This study addressed the pressure required for a density of 9.67 g/cm³ in HgF2 (fluorite), within 0.02 g/cm³. The density was calculated with r2SCAN using VASP 6.6.1. Only the settings 0, 1.5, 3 and 6 GPa were available for the calculations.

We started at 0 GPa and obtained 9.21 g/cm³. Because pressure raises the density and the last result was too low, the search proceeded to 3 GPa. This run gave 9.45 g/cm³. A linear estimate from the last two runs placed the target near 5.8 GPa. The run at 6 GPa, the closest available setting, yielded 9.68 g/cm³. The target of 9.67 g/cm³ was thus met within the tolerance, and no further runs were made.